The biaxial strain in the (001) plane is varied until the strain normal to the plane of ZrMo2 (cubic Laves), calculated with EAM in LAMMPS 22 Jul 2025, lies within 0.2 % of -2.4 %. The choice is limited to -2.4, -1.2, +1.2 and +2.4 %, since runs are possible only there.

The first result, at -2.4 %, is 2.3 %. The value so far is too high. Since a crystal that is stretched in a plane usually gets thinner across it, the next setting is +1.2 %, which gives -1.1 %. By a straight line through the last two points the target lies at about +2.6 %. The run at +2.4 %, nearest to it, gives -2.3 %. This is within the tolerance, so the search ends after three runs.